For TiCd2SnO6 (R3), the mean nearest-neighbour distance is to be brought to 2.042 Å, within 0.001 Å, by choice of biaxial strain in the (0001) plane. Each run is a calculation with r2SCAN in VASP 6.6.1. The set of settings for which results can be obtained is limited to -1.6, -0.8, 0, +0.8 and +1.6 %.

First run: 0 %, result 2.029 Å.
The value so far is too low. Since stretching a crystal usually moves its atoms apart, the next run uses +0.8 %. It gives 2.035 Å.
A straight line through the last two runs reaches the target at about +1.73 %. The nearest available setting is +1.6 %, which gives 2.042 Å.
The deviation from the target 2.042 Å is within the tolerance. The search ends here.